We search for the biaxial strain in the (001) plane at which the band gap of Si3GeO8 (Cmmm) reaches 5.93 eV within 0.01 eV, computing each run with HSE06@PBE in GPAW. We first relax all structures with PBEsol and then run the calculations on them. We restrict the calculations to the settings -0.5, 0, +0.5 and +1 %, since the setup admits no others.

We start at -0.5 % and obtain 6.00 eV. The first run uses the outermost setting and returns a value that is too high, so every remaining candidate lies on one side of it. The next run uses 0 % and gives 5.93 eV. This lies within the tolerance, and the search ends after two runs.